Goal: among 12 crystals of space group P4/mmm, find one whose longitudinal speed of sound is 8.1 km/s, allowing 0.2 km/s either way. We run PBE in VASP 6.6.1 for one candidate at a time.

Here are the candidates with their known mean atomic mass:

```
candidate   mean atomic mass (u)
ZrVN2                         43
Al5Ni3Cu2                     44
SrTiAl2O6                     29
Co2RhRu                       80
Ba2TaInO6                     67
SrCaSn2O6                     46
NaLaAsI                       91
ScH2F                         16
CsCaIBr2                      92
Ba2ZnHgO4                     76
HfNbN2                        75
Ca2ZnCdSe4                    72
```

In earlier results for crystals of space group P4/mmm, the crystals with a lower longitudinal speed of sound were mostly the ones with a higher mean atomic mass, so we use the mean atomic mass to guide the search.

The first candidate, Ba2ZnHgO4, gives 3.5 km/s.

To bring the value up, we choose a crystal with a lower mean atomic mass, namely SrTiAl2O6 (29 u). The result is 8.5 km/s.

The result is above the target, so we move to a higher mean atomic mass and try ZrVN2, at 43 u. It gives 8.0 km/s.

The result falls inside the tolerance, so this crystal is the one we were after.